I ask at which thickness of a film with (11-20) faces the mean nearest-neighbour distance of GaBAs2 (P3m1) reaches 2.143 Å, within 0.003 Å, and answer it with PET-OMat-S calculations in UPET. Calculations can be done at 3.7, 5.6, 7.4 and 9.3 Å and at no other settings.

I start at 5.6 Å and obtain 2.162 Å. Too high. To find the direction I need a second point, and at 9.3 Å I obtain 2.201 Å. Since the last step led away from the target, the next run is at 3.7 Å, on the other side. It gives 2.143 Å. This meets the target of 2.143 Å within the tolerance, so no further run is needed.